Share of Hf replaced by Zr as a control parameter for the Young's modulus of HfC (rock salt)

The question addressed here is the share of Hf replaced by Zr needed for the Young's modulus of HfC (rock salt) to reach 367.99 GPa within 3.00 GPa. It is answered by SevenNet-l3i5 calculations run in SevenNet. Calculations are available only at 0, 25, 50, 75 and 100 %.

A first calculation at 0 % yields 419.59 GPa. A value that is too high at the extreme setting of the range leaves only one direction open. The search continued with 50 % and obtained 392.54 GPa.

A linear estimate from the last two runs places the target near 95 %. The closest setting that can be used is 100 %, and it yields 367.46 GPa. With this result inside the tolerance, the search is complete.